Finding the pressure that gives CuSn (NiAs type) its target volume per atom

This memo tracks a search: for CuSn (NiAs type), what pressure brings the volume per atom to 17.316 Å³ within 0.050 Å³? Each run uses PBEsol in the unnamed code. The choice is restricted to the settings we can actually run, which are 0, 2, 4 and 6 GPa.

At 0 GPa, the first result is 18.293 Å³.

So far the result is too high. We know that pressure lowers the volume per atom, so that points to 2 GPa as the next setting. It gives 17.924 Å³.

The straight line through the two most recent runs hits the target around 5.3 GPa. At 6 GPa, the nearest available setting, we get 17.288 Å³.

That result is within the tolerance, which wraps up the search after three runs.